The task here is to pick out, from 10 crystals that contain sulfur, one with a maximum zone-centre phonon frequency without LO shift of 473.7 cm⁻¹ to within 8.0 cm⁻¹. The maximum zone-centre phonon frequency without LO shift is calculated one crystal after another, using PBE+D3(BJ) in GPAW.

Earlier calculations give the mean nearest-neighbour distance of every candidate, listed below.

| candidate | mean nearest-neighbour distance (Å) |
|---|---|
| GeSeS (C2/m) | 2.4550 |
| TaReS4 (Pm) | 2.4008 |
| GeSnSe2S2 (P2/m) | 2.5208 |
| Al4TeSeS2 (P3m1) | 2.4400 |
| HfPtS4 (P2/m) | 2.4456 |
| Al2SeS (P6_3mc) | 2.3838 |
| WMoTe2S2 (P3m1) | 2.5169 |
| HfS3 (P2_1/m) | 2.3418 |
| ZnS (zinc blende) | 2.3267 |
| Sb2Te2S (R3m) | 2.8944 |

Among crystals that contain sulfur, a larger mean nearest-neighbour distance has mostly gone with a lower maximum zone-centre phonon frequency without LO shift in earlier results, so the search uses that as a guide.

Starting with HfS3, the calculated maximum zone-centre phonon frequency without LO shift is 502.7 cm⁻¹. That's too high, so next is a crystal with a larger mean nearest-neighbour distance: Al2SeS, at 2.3838 Å. It gives 479.2 cm⁻¹. That matches the target of 473.7 cm⁻¹, and the search is done after two runs.